The target is a uniaxial stress of 0.512 GPa ± 0.100 GPa for MgZn2CdS4 (P3m1). The strain along [11-20] under uniaxial stress is varied and each setting is evaluated with PBE in VASP. Calculations are available only at the following settings: -1.5, -0.75, +0.75 and +1.5 %.

Starting at -0.75 %, the calculation returns -0.508 GPa.

The result so far is too low. Given that more stretching needs more tensile stress, +1.5 % is chosen next and yields 0.950 GPa.

A straight line through the last two runs reaches the target at about +0.82 %. The nearest available setting, +0.75 %, gives 0.482 GPa.

The target of 0.512 GPa is thus reached within tolerance after three runs.